In this exercise, the mean nearest-neighbour distance of 8 crystals that contain silicon is calculated one candidate at a time, using PBEsol in GPAW, until one comes within 0.0200 Å of 2.1529 Å.

For every candidate, the mean atomic mass is already known and is given in the following table.

```
candidate	structure	mean atomic mass (u)
Ni2PdPtSi4	Pm	66
WMoSi4	C2/m	65
Pd3W3SiGe2	P-6	116
Si7C	C2/m	26
SiC5	P3m1	15
WMoSi2Ge2	P4/mmm	80
TlPt5Si	P4/mmm	173
Ir3Mo3SiGe2	P-6	115
```

In earlier results for crystals that contain silicon, crystals with a higher mean atomic mass have usually had a larger mean nearest-neighbour distance. The search makes use of this trend.

The first candidate is Ni2PdPtSi4, whose mean nearest-neighbour distance comes out at 2.3251 Å.

Too high. A lower mean atomic mass should help, so Si7C is next, with a mean atomic mass of 26 u. It gives 2.1464 Å.

That is within the tolerance, so the search ends here after two runs.